## Target mean nearest-neighbour distance of SiC (wurtzite): scan in biaxial strain in the (0001) plane

At which biaxial strain in the (0001) plane does SiC (wurtzite) reach a mean nearest-neighbour distance of 1.881 Å, within 0.002 Å? This is determined by calculations with PET-OMat-S in UPET. No runs are provided outside the set -1.5, -0.75, 0, +0.75 and +1.5 %.

A first calculation at 0 % gives 1.893 Å. The current value is too high. Since stretching a crystal usually moves its atoms apart, the next setting is -0.75 %, which gives 1.882 Å. The result matches 1.881 Å within the tolerance. The search ends after two runs.